Here the question is which crystal among 11 crystals that contain chlorine reaches a mean nearest-neighbour distance of 2.833 Å, within 0.040 Å. We calculate the mean nearest-neighbour distance candidate by candidate with PBE+D3 in SIESTA.

To guide the choice, the table below lists the mean atomic mass of each candidate, which is already known.

```json
[
  {"candidate": "KClO3 (R3m)", "mean atomic mass (u)": 25},
  {"candidate": "CsCdCl3 (cubic perovskite)", "mean atomic mass (u)": 70},
  {"candidate": "BaClF (P4/nmm)", "mean atomic mass (u)": 64},
  {"candidate": "Mg2PCl (R3m)", "mean atomic mass (u)": 29},
  {"candidate": "Mg8As4Br3Cl (R-3m)", "mean atomic mass (u)": 48},
  {"candidate": "Ag2BrCl (P4/nmm)", "mean atomic mass (u)": 83},
  {"candidate": "RbClO3 (R3m)", "mean atomic mass (u)": 34},
  {"candidate": "KLiICl (R3m)", "mean atomic mass (u)": 52},
  {"candidate": "MgCl2 (CdI2 type)", "mean atomic mass (u)": 32},
  {"candidate": "Mg2AsCl (R3m)", "mean atomic mass (u)": 40},
  {"candidate": "AlCl3 (C2/m)", "mean atomic mass (u)": 33}
]
```

We can guide the search with a trend seen in earlier results for crystals that contain chlorine: where the mean atomic mass is higher, the mean nearest-neighbour distance is mostly larger as well. We start with KClO3, whose mean nearest-neighbour distance comes out as 1.807 Å. Because the value is below the target, we look for a higher mean atomic mass and take CsCdCl3 (70 u). Its result is 2.871 Å. This is the crystal we wanted, found after two runs.